## Selecting from crystals that contain tellurium by band gap

One candidate at a time, the band gap is calculated with r2SCAN in GPAW until one of 11 crystals that contain tellurium gives 2.69 eV within 0.07 eV.

Formation energy of each candidate, from earlier calculations:

| candidate | structure | formation energy (eV/atom) |
|---|---|---|
| Ge3Sb2Te3Se3 | Cm | -0.10 |
| Zn4TeSe3 | P-43m | -0.76 |
| AlGaCdTe4 | I-4 | -0.53 |
| Cd3Te2Se | P3m1 | -0.61 |
| SnPb2TeSe2 | I4/mmm | -0.52 |
| CdCu2SnTe4 | Ama2 | -0.27 |
| BaMgTe2O7 | Ama2 | -2.01 |
| Sn2Pb2TeSe3 | P4/mmm | -0.46 |
| HgZnTe2 | P4/mmm | -0.12 |
| Mg5HgTe3S3 | P3m1 | -1.08 |
| ZnHgSnTe3 | Cm | -0.24 |

Earlier results for crystals that contain tellurium show that a higher formation energy mostly goes with a smaller band gap. This guides the choice of the next candidate.

For AlGaCdTe4, calculated first, the result is 1.87 eV.

Being below the target, this result points to a crystal with a lower formation energy. Mg5HgTe3S3, whose formation energy is -1.08 eV/atom, gives 0.80 eV.

Contrary to the expected trend, Mg5HgTe3S3 ends up further from the target. The formation energy does not account for everything. Since the value is below the target, BaMgTe2O7 follows, with its lower formation energy of -2.01 eV/atom. It gives 2.71 eV.

The target was 2.69 eV, and this crystal meets it. Search stopped after three runs.